Finding the strain along [110] under uniaxial stress that gives VAl3 (I4/mmm) the wanted mean nearest-neighbour distance

Question: at which strain along [110] under uniaxial stress does VAl3 (I4/mmm) reach a mean nearest-neighbour distance of 2.583 Å, to within 0.003 Å? The answer comes from MACE-MPA-0 calculations run in MACE 0.3.16. The available runs cover -2.4, -1.6, -0.8 and 0 %, and nothing in between or beyond.

The first run, at −2.4 %, gives 2.540 Å. So far the result is too low. We know that stretching a crystal usually moves its atoms apart, so the search moves to −0.8 %. That run gives 2.582 Å. That is within the tolerance, so the search stops here.